## Search among crystals that contain aluminium for a given effective hole mass

The task is to find which of 10 crystals that contain aluminium has an effective hole mass of 0.481 mₑ, within 0.030 mₑ. The effective hole mass is calculated for one candidate at a time with PBEsol in GPAW. Structural relaxation was carried out separately, with r2SCAN, before the present calculations. From previous calculations, the following values of the minimum direct gap are known for the candidates.

```
candidate  structure  minimum direct gap (eV)
BeAl2C2        P-3m1                    2.972
NbAlPb2O6       Amm2                    1.363
Zn2AlCuS4      I-42m                    1.582
Al3SbAsP        P3m1                    0.653
AlGaTe2       I4/mcm                    0.341
Al2Ga3Sb5         C2                    0.540
Al3SbAsP        Imm2                    1.128
CaZrAl2O6        R32                    3.686
YAlGa2N4         I-4                    2.505
AlIn3P4           Pm                    1.060
```

The choice is guided by a trend seen in earlier results for crystals that contain aluminium: where the minimum direct gap is larger, the effective hole mass is mostly larger as well.

The search began with Al3SbAsP (Imm2). Its effective hole mass came out as 0.239 mₑ.

As the value is too low, the search moved to a larger minimum direct gap, choosing Zn2AlCuS4 (1.582 eV). The calculation gave 0.595 mₑ.

Drawing a straight line through the previous two results pointed to a minimum direct gap of about 1.437 eV. Among those left, NbAlPb2O6 (1.363 eV) was closest. Its result was 0.469 mₑ.

The result matches the target of 0.481 mₑ, so this is the crystal that was looked for. The search took three runs.